For Ti3Co3Si2Ge (P-62m), which pressure brings the lattice parameter a to 5.842 Å, within 0.010 Å? We calculate it with LDA, using CP2K 2026.2. Any run has to use one of 0, 3, 6 and 12 GPa. Settings in between are not available.

The first calculation is at 0 GPa, and it gives 5.929 Å. The current value is too high, and pressure usually shortens the lattice parameters. So the next run uses 6 GPa. The result is 5.873 Å. From the last two runs, a straight line gives about 9.3 GPa. Closest available is 12 GPa, which gives 5.824 Å. The two neighbouring settings 6 GPa and 12 GPa give results on either side of 5.842 Å, and both are outside the tolerance. 12 GPa is the nearer of the two, with 5.824 Å. If we connect the two results with a straight line, it meets 5.842 Å at about 9.8 GPa.

The following table puts the runs described above side by side, in the sequence they were made.

```
pressure (GPa)  a (Å)
0               5.929
6               5.873
12              5.824
```